The question is at which biaxial strain in the (100) plane the in-plane stress of In2NiAu (P2/m) reaches 1.100 GPa, within 0.200 GPa. Calculations with PET-OMat-S in UPET answer it. Calculations can be performed at -1.5, -0.75, +0.75 and +1.5 % and at no other setting.

A first run at -1.5 % gives -1.432 GPa.

The last result was too low. It follows from physics that more stretching needs more tensile stress. The search accordingly proceeds to +0.75 %. The run gives 0.802 GPa.

The direction was right. The step was too short. A run at +1.5 % follows and gives 1.622 GPa.

The search ends without a match. The target, 1.100 GPa, falls between the results for +0.75 % and +1.5 %. These two settings are adjacent. Neither lies within the tolerance. The best result is 0.802 GPa, obtained with +0.75 %. Interpolating linearly gives about +1.02 %.

Every run described above appears in the next table. The order matches the order of the calculations.

| strain (%) | in-plane stress (GPa) |
|---|---|
| -1.5 | -1.432 |
| 0.75 | 0.802 |
| 1.5 | 1.622 |